# Biaxial strain in the (0001) plane as a control on the band gap of ZnSiN2 (R3m)

We ask at which biaxial strain in the (0001) plane the band gap of ZnSiN2 (R3m) reaches 1.29 eV, within 0.02 eV, and answer this with mBJ calculations in VASP. The geometries were taken from an earlier relaxation with PBE. Calculations are available only at the following settings: -1.6, -0.8, 0, +0.8 and +1.6 %.

We begin at -0.8 %, where the calculation yields 1.22 eV.

This is too low, and a single run does not show which way to go, so a second run is made at +0.8 %. It gives 1.06 eV.

A straight line through the last two runs reaches the target at about -1.50 %. The nearest available setting is -1.6 %, which gives 1.29 eV.

With the result now inside the tolerance, the search ends. It required three runs in all.